**Debye temperature screening across crystals that contain gallium**

Question: which of 12 crystals that contain gallium has a Debye temperature of 345 K, within 5 K? Debye temperature was calculated one candidate at a time with GFN1-xTB in tblite 0.8.0.

Known mean nearest-neighbour distances from earlier calculations, per candidate:

```
candidate	mean nearest-neighbour distance (Å)
Al2Ga2SbAs3 (Pm)	2.4544
Al2Ga2SbAs3 (Cmm2)	2.4610
GaIn3AsN3 (Amm2)	2.1567
Ga6SbAs5 (Cm)	2.5074
Ga4SnO8 (C2/m)	1.8596
Al4GaAs4P (I-4)	2.3986
Al7GaP8 (Pm)	2.4036
GaAl3As4 (P3m1)	2.4256
GaInAsP (P3m1)	2.4776
AlGa6As5P2 (Cm)	2.4466
Al2Ga2SbAs2P (P2)	2.4316
Al3Ga2InP6 (Cm)	2.4122
```

Among crystals that contain gallium, a larger mean nearest-neighbour distance has mostly gone with a lower Debye temperature in earlier results, so the search uses that.

1. Al3Ga2InP6 first: 392 K.
2. Too high. Moving to a larger mean nearest-neighbour distance, I ran Ga6SbAs5 (mean nearest-neighbour distance 2.5074 Å) and got 267 K.
3. A straight line through the last two results puts the target at a mean nearest-neighbour distance of about 2.4480 Å. The closest remaining candidate is AlGa6As5P2 (2.4466 Å), which gives 300 K.
4. The result is too low. GaAl3As4, whose mean nearest-neighbour distance is 2.4256 Å and so smaller, gives 309 K.

Result after four runs: no hit. Based on the values so far and the search rule, the crystal being sought should have a mean nearest-neighbour distance between 2.4122 Å and 2.4256 Å, but none of the untried candidates falls in that range. Closest was GaAl3As4 at 309 K.